# Tuning the transverse strain of NaNbO3 (R-3) through the strain along [11-20] under uniaxial stress

We now ask at which strain along [11-20] under uniaxial stress the transverse strain of NaNbO3 (R-3) reaches 0.3 %, to within 0.1 %, and we answer this with calculations using PET-OMat-S in UPET 0.3.1. Here the choice is limited: a run can be performed at -2, -1, +1 and +2 %, and at no other setting.

The search opens with a run at +1 %, which gives -0.3 %.

To correct a value that is too low, we use the fact that a crystal that is stretched in one direction usually shrinks across it. It points to -1 % as the next setting, for which we find 0.3 %. The result therefore lies close enough to the target of 0.3 %, and we stop after two runs.